## Which biaxial strain in the (0001) plane brings ZnS (P6_3mc) to the desired minimum direct gap

The task was to determine the biaxial strain in the (0001) plane that brings the minimum direct gap of ZnS (P6_3mc) to 1.865 eV within 0.030 eV. I used LDA in GPAW 26.7.0 for this. The structures were not relaxed in these calculations but had been relaxed with PBEsol before. The calculations can only be carried out at 0, +1.2, +2.4 and +3.6 %, so the answer is limited to these settings.

I began at 0 %, which gave 2.003 eV. With the extreme setting of the first run giving too high a result, every remaining candidate lay on a single side of it. Of these, +2.4 % was tried next, and the calculation returned 1.782 eV. The last two runs, joined by a straight line, suggest about +1.5 %. At +1.2 %, the nearest setting available, the result was 1.915 eV. The target of 1.865 eV falls between the results for the neighbouring settings +1.2 % and +2.4 %. Since neither result is within the tolerance, no setting qualifies. The best available is +1.2 %, with 1.915 eV, and a linear estimate between the two results gives about +1.7 %.

All runs referred to so far appear in the table below, in the sequence in which they were performed.

| strain (%) | minimum direct gap (eV) |
|---|---|
| 0 | 2.003 |
| 2.4 | 1.782 |
| 1.2 | 1.915 |